### Search among crystals that contain strontium for a target volume per atom

The aim is to find, among 9 crystals that contain strontium, one with a volume per atom of 13.066 Å³ within 0.700 Å³. Candidates are calculated one at a time with r2SCAN in VASP. The table below gives the known mean atomic mass of every candidate.

| candidate | mean atomic mass (u) |
|---|---|
| BaSrHfSnO6 (P2/m) | 61.8 |
| SrNb2C2 (P2/m) | 59.5 |
| Sr4IBr7 (Cm) | 86.4 |
| SrSnBi2 (I4/mmm) | 156.1 |
| BaSr2Nb3O9 (P4/mmm) | 49.0 |
| Sr2NbRuO6 (P4/mmm) | 46.5 |
| Sr2LaHfO6 (Fm-3m) | 58.9 |
| Sr3CrN3 (P6_3/m) | 51.0 |
| SrAg2SnS4 (C2/m) | 68.8 |

The choice is guided by earlier results for crystals that contain strontium: in these, a higher mean atomic mass mostly accompanies a larger volume per atom.

The first candidate is SrAg2SnS4, whose volume per atom comes out as 21.650 Å³.

The result exceeds the target, so the search turns to a lower mean atomic mass. With Sr2NbRuO6, whose mean atomic mass is 46.5 u, the value is 12.739 Å³.

This crystal fulfils the requirement. No further candidates are examined.